At which strain along [111] under uniaxial stress does the mean nearest-neighbour distance of SnS2 (Fd-3m) equal 2.569 Å, within 0.001 Å? The question is answered by PBEsol calculations in VASP 6.6.1. The admissible settings for a run are limited to -1.6, -0.8, 0, +0.8 and +1.6 %.

The search begins at 0 %, where the result is 2.572 Å.

At this stage the result was too high. It is known that stretching a crystal usually moves its atoms apart. Accordingly, the search moved to −0.8 %, where the calculated value was 2.569 Å.

This meets the target: at −0.8 % the value is 2.569 Å, after two runs.